# Finding a target work function among sheets that contain tellurium

Goal: which of 12 sheets that contain tellurium has a work function of 4.50 eV, within 0.04 eV? Work function calculated one candidate at a time, with LDA in SIESTA 5.4.2.

Earlier calculations give the mean nearest-neighbour distance of each candidate. They are listed below.

| candidate | form | mean nearest-neighbour distance (Å) |
|---|---|---|
| HfTeS2 | single layer | 2.5645 |
| ZrWTe4 | single layer | 2.7681 |
| HfWTe4 | single layer | 2.7620 |
| ZrSnTe4 | single layer | 2.8830 |
| In2Te3 | single layer | 2.9010 |
| TiWTe4 | single layer | 2.7262 |
| ReMoTe4 | single layer | 2.6905 |
| SiSnTe | single layer | 2.8837 |
| ReTe2 | single layer | 2.6877 |
| SnTeSe | single layer | 2.8700 |
| ZrTiTe4 | 3 layers | 2.7787 |
| HfSiTe | single layer | 2.7271 |

We pick using a trend seen before in sheets that contain tellurium. Those with a larger mean nearest-neighbour distance mostly have a larger work function. The trend is not assumed beyond sheets that contain tellurium.

Started with HfSiTe. Got 4.92 eV.

Over target, so smaller mean nearest-neighbour distance next. Candidate ReTe2, mean nearest-neighbour distance 2.6877 Å. Result: 3.92 eV.

Linear estimate: mean nearest-neighbour distance near 2.7106 Å. Nearest remaining candidate is TiWTe4, at 2.7262 Å. Got 5.18 eV.

Linear estimate for mean nearest-neighbour distance: 2.7054 Å. ReMoTe4 is closest among those left, with 2.6905 Å. Value 4.51 eV.

So this crystal meets the target of 4.50 eV. Search finished after four runs.